## Search among films with (100) faces for a target ionisation energy

Target: an ionisation energy of 5.161 eV, within 0.090 eV. Candidates: 12 films with (100) faces. Method: PBE in GPAW 26.7.0 with local orbitals, one candidate per run.

Earlier calculations give the band gap of each candidate:

| candidate | crystal structure | film | band gap (eV) |
|---|---|---|---|
| BaS2(100) | Cmmm | 8.6 Å | 0.950 |
| Cs2CdCl4(100) | I4/mmm | 5.4 Å | 3.544 |
| ZrO2(100) | P4_2/nmc | 9.0 Å | 2.758 |
| Li3Be5Ag2As5(100) | – | 9 Å, Ag at the surface | 0.538 |
| MgSiO3(100) | C2/m | 20.8 Å | 2.982 |
| LiAg3Cl4(100) | C2/m | 6.4 Å | 2.052 |
| ZnSnO3(100) | C2/m | 10.4 Å | 1.545 |
| ZrTiO4(100) | I-4m2 | 3.9 Å | 3.398 |
| Al10Ga5Sb6As9(100) | – | 10 Å, Sb at the surface | 0.406 |
| Ga5Sb4As(100) | Imm2 | 8.7 Å | 0.704 |
| Bi2SeO2(100) | I4/mmm | 7.9 Å | 1.407 |
| AlGa2Sb3(100) | Imm2 | 4.4 Å | 1.150 |

Among films with (100) faces, a larger band gap has mostly gone with a higher ionisation energy in earlier results. The search uses this as a guide.

1. First, BaS2(100) is calculated. Result: 3.368 eV.
2. The result falls short of the target. Next comes ZrO2(100), whose band gap is larger at 2.758 eV. Result: 5.210 eV.

The crystal meets the criterion, so no further candidate is needed. Total: two runs.